The aim here is to find the share of Ba replaced by Ca for which Ba2PdO3 (Immm) has a mean nearest-neighbour distance of 2.1768 Å, within 0.0080 Å, using r2SCAN calculations in VASP. Runs are limited to 0, 25, 50, 75 and 100 %, and no intermediate settings are available.

We begin at 0 %, which gives 2.2571 Å. At the extreme setting used first, the value was too high. Settings on one side are therefore the only ones left, and 25 % was tried next. It gave 2.2090 Å. Drawing a straight line through the two most recent points gives about 42 % for the target. The closest setting we can use is 50 %, and it yields 2.1729 Å. This agrees with the target of 2.1768 Å within the tolerance, and the search ends after three runs.